Matching a target formation energy within a set of crystals that contain germanium

We want to find, among 10 crystals that contain germanium, one with a formation energy of -2.67 eV/atom (within 0.03 eV/atom). Each candidate is calculated in turn using LDA in the unnamed plane-wave code.

The table below lists the volume per atom of each candidate, as known from earlier calculations.

```
candidate      structure  volume per atom (Å³)
Ge2Pb2Te3SeS2         Cm                 26.00
MoSiGe              I4mm                 13.79
HfSiGe2O8           C2/m                  9.45
Ti4Co7Ge6          Im-3m                 12.35
Ge2Sn2Te3Se3          Cm                 25.18
Si4Ge3C             P3m1                 17.87
NiPtSiGe            P2_1                 13.80
CoGe                C2/m                 12.48
La4Mn7CoGe4          R3m                 18.14
Si3Ge               P2/m                 20.23
```

Earlier results show that, for crystals that contain germanium, those with a larger volume per atom mostly have a higher formation energy. The choice of candidates follows this.

Starting with CoGe, the calculated formation energy is -0.33 eV/atom. The value is above the target. A crystal with a smaller volume per atom is needed, so I took HfSiGe2O8 (volume per atom of 9.45 Å³), and it gives -2.66 eV/atom. So this is the one, and the search ends after two runs.